**Screening crystals of four elements by formation energy**

Which of 10 crystals of four elements has a formation energy of -2.50 eV/atom, within 0.09 eV/atom? The formation energy is calculated with MACE-MPA-0 in MACE, one candidate at a time.

For each candidate, the volume per atom from earlier calculations is as follows:

| candidate | volume per atom (Å³) |
|---|---|
| Na3TaNb2O9 (P-3m1) | 12.8 |
| KTa2AgO6 (P4/mmm) | 13.0 |
| ZrTaSi2Ge2 (C2) | 16.2 |
| Ga2In4As5P (Cm) | 27.1 |
| Ba2HgB2O6 (R-3m) | 14.7 |
| Li4Mg4As3P (P-43m) | 19.5 |
| KYHf2O6 (Amm2) | 14.0 |
| ZnAg2SiSe4 (I-4) | 24.9 |
| Sr2NbAuO6 (Fm-3m) | 14.1 |
| LiScNb2O6 (P4/mmm) | 12.7 |

Earlier results for crystals of four elements show that a larger volume per atom mostly goes with a higher formation energy. This guides the choice.

For ZnAg2SiSe4, the first candidate, the formation energy comes out as -0.40 eV/atom. Too high, so the search moves to a smaller volume per atom and takes ZrTaSi2Ge2 (16.2 Å³), which yields -0.40 eV/atom. The value exceeds the target, which points to a smaller volume per atom. LiScNb2O6, with 12.7 Å³, gives -2.46 eV/atom. This crystal is the one sought, and the search ends.